The aim was to find the share of Ge replaced by Si at which ZnGeCS (P3m1) has a lattice parameter c of 6.041 Å, to within 0.004 Å, using PET-OMat-S calculations in UPET 0.3.1. The available runs are restricted to 0, 33.3, 66.7 and 100 %, and intermediate settings were not computed.

A first calculation at 0 % yields 6.072 Å. With the first run at an extreme setting giving too high a value, there was only one way to go, and 33.3 % was run next, giving 6.040 Å. With this the target of 6.041 Å is met within the tolerance, and the search is complete.